The question here is which strain along [1-100] under uniaxial stress sets the volume per atom of Cs4NbGaBr12 (R-3m) to 39.39 Å³, within 0.01 Å³, and we answer it with PBE calculations in GPAW. Calculations are possible at -0.5, 0, +0.5 and +1 % and at no intermediate or further settings.

A first calculation at 0 % gives 39.30 Å³. The current result is too low. It is known that stretching a crystal usually gives it more volume. The search accordingly steps to +1 %, where the value becomes 39.47 Å³. From a linear estimate through the last two runs, the target lies at about +0.53 %. The closest setting we can use is +0.5 %, which gives 39.39 Å³. The value falls within the tolerance, and the search concludes here.